This section looks for a crystal among 16 crystals that contain carbon whose minimum direct gap is 9.3 eV, give or take 0.3 eV. Candidates are calculated one by one with G0W0@PBE in VASP. Before these calculations, all structures were relaxed with r2SCAN. Each candidate's mean atomic mass is known in advance, as the following table shows.

```
candidate,structure,mean atomic mass (u)
KSrCO3F,P-6m2,29.39
Mg2C,antifluorite,20.21
ZrC,zinc blende,51.62
CO2,P3_221,14.67
Cs2PtC2,P-3m1,96.98
AgCNO,R3m,37.47
SiC,P3m1,20.05
SrC2,I4/mmm,37.21
TiSiC2,P6_3mc,24.99
SiC,Cm,20.05
ZnCdC2O6,R-3,29.78
HfC,zinc blende,95.25
CO2,P6_222,14.67
Rb2PtC2,P-3m1,78.01
CsCdCO3F,P-6m2,46.33
KZnCO3F,P-6m2,26.21
```

Earlier work on crystals that contain carbon suggests a helpful rule for them: where the mean atomic mass is higher, the minimum direct gap is mostly smaller. This guides the choice.

1. We begin with SrC2, whose minimum direct gap comes out as 4.4 eV.
2. With the result below the target, we try CO2 (P6_222), whose mean atomic mass of 14.67 u is lower. Its result is 9.4 eV.

It therefore matches the target of 9.3 eV, and the search is complete.